For Ti4Al7Co (Imm2), runs with AM05 in SIESTA 5.4.2 search for the biaxial strain in the (001) plane that brings the volume per atom to 14.32 Å³, within 0.05 Å³. Runs are possible only at -4.5, -3, -1.5 and 0 %.

Starting at -4.5 % yields 14.04 Å³. The value so far is too low. Since stretching a crystal usually gives it more volume, the next run moves to -1.5 %, which gives 14.66 Å³. A straight line through the last two runs reaches the target at about -3.1 %. The nearest available setting, -3 %, gives 14.35 Å³. The target of 14.32 Å³ is met within the tolerance, and the search is complete after three runs.